This entry searches 11 crystals of space group C2/m that contain nickel for one with a maximum zone-centre phonon frequency without LO shift of 276.7 cm⁻¹, within 2.0 cm⁻¹. Candidates are calculated one by one with MEAM in LAMMPS 22 Jul 2025. Earlier calculations give the bulk modulus of each candidate:

```
candidate,bulk modulus (GPa)
Ni5Pd2,188
MnFeNi2,174
Fe3CoNi8,190
Ni3Pd,187
Fe2Co4Ni,200
CoNi5,195
Ni5Pd,187
MnFe2CoNi8,185
Ni4Pd,187
Fe4Ni,175
Ni2Cu5,155
```

The choice follows a trend seen in earlier results for crystals of space group C2/m that contain nickel. There, a higher bulk modulus mostly means a higher maximum zone-centre phonon frequency without LO shift.

1. Starting with Ni3Pd gives a maximum zone-centre phonon frequency without LO shift of 282.5 cm⁻¹.
2. Above the target. A lower bulk modulus is needed, so MnFe2CoNi8 comes next, with 185 GPa. Its result is 307.2 cm⁻¹.
3. The result for MnFe2CoNi8 moved away from the target, against the rule of thumb. So the bulk modulus is not all that counts. The search goes on. As the value is above the target, MnFeNi2 is chosen next for its lower bulk modulus of 174 GPa. It yields 261.0 cm⁻¹.
4. A straight line through the last two results puts the target at a bulk modulus of about 178 GPa. Of the candidates left, Fe4Ni comes nearest, with 175 GPa. It gives 276.7 cm⁻¹.

This crystal meets the target. Done.